### Strain along [100] under uniaxial stress as a means of fixing the transverse strain of TaNbBi2O8 (Pm)

This experiment determines, with PET-OMAD-S in UPET 0.3.1, the strain along [100] under uniaxial stress at which TaNbBi2O8 (Pm) has a transverse strain within 0.04 % of 0.29 %. The available settings are limited to -3, -1.5, +1.5 and +3 %, and each run uses one of these.

First setting: -1.5 %. Result: 0.18 %. The current result is too low. It is known that a crystal that is stretched in one direction usually shrinks across it, so the search moves to -3 %, where the value is 0.36 %. Settings -3 % and -1.5 % are neighbours, and the target of 0.29 % lies between their results. Neither result is acceptable. The closest is that for -3 %, namely 0.36 %, and linear interpolation between the two suggests the target would be met at about -2.4 %.